Among 12 crystals of three elements, one is sought whose formation energy equals -0.265 eV/atom to within 0.060 eV/atom. Calculations with MACE-MPA-0 in MACE are made for a single candidate at a time. The mean nearest-neighbour distance of each candidate is known from earlier calculations and is listed below.

| candidate | structure | mean nearest-neighbour distance (Å) |
|---|---|---|
| AlNi6Si | P4/mmm | 2.4729 |
| NaInO | P-42m | 2.2045 |
| Ga4SbAs3 | P-43m | 2.5241 |
| GaHO2 | Pa-3 | 1.4081 |
| Mn2Ni3Cu3 | P-4m2 | 2.5703 |
| Pb4TeS3 | C2/m | 3.0352 |
| ZrGe3O8 | P2/m | 1.9354 |
| SrCeH6 | R-3m | 2.1553 |
| GaIn5N6 | P3m1 | 2.1277 |
| TaPdGe | P-62m | 2.5622 |
| Zn3Cu2O5 | R3m | 1.9858 |
| NiCu2Ir | P3m1 | 2.5424 |

Previous results show a tendency, within crystals of three elements, for a larger mean nearest-neighbour distance to go with a higher formation energy. This informs the order in which candidates are examined.

A first calculation, for Zn3Cu2O5, returns -1.151 eV/atom. Since the result is below the target, Ga4SbAs3 is chosen next for its larger mean nearest-neighbour distance of 2.5241 Å. Its result is -0.282 eV/atom. This crystal is therefore the one being looked for.